### A search among crystals that contain barium for a prescribed longitudinal speed of sound

The question addressed here is which of 9 crystals that contain barium has a longitudinal speed of sound of 3.743 km/s, within 0.100 km/s. The longitudinal speed of sound is calculated with MACE-MPA-0 in MACE, one candidate at a time.

The following table gives the mean atomic mass of every candidate, which is known in advance.

```
candidate                  mean atomic mass (u)
Ba2TaFeO6 (P4/mmm)                           61
Ba2Sn3 (Immm)                               126
BaTiO3 (cubic perovskite)                    47
Ba2RuSnO6 (C2/m)                             59
BaO (rock salt)                              77
Ba3CaN2O (P4/mmm)                            71
BaSr3Cu4O8 (Cm)                              49
Ba4BiPO (I4mm)                              115
Ba3Zr2TiO9 (P-3m1)                           52
```

For crystals that contain barium, earlier results indicate that the longitudinal speed of sound is mostly lower where the mean atomic mass is higher. The choice of the next candidate follows this. A first calculation for Ba2Sn3 yields 2.844 km/s. The result lies below the target. Moving to a lower mean atomic mass, the next candidate is Ba4BiPO, at 115 u, and it gives 3.200 km/s. Since the value is too low, a candidate with a lower mean atomic mass follows, namely BaO with 77 u. The calculation gives 4.335 km/s. The search ends here without a match. Taken together with the guiding rule, the results so far place the mean atomic mass of the wanted crystal between 77 u and 115 u, yet none of the untried candidates falls in this interval. The closest result, obtained after three runs, was that of Ba4BiPO, at 3.200 km/s.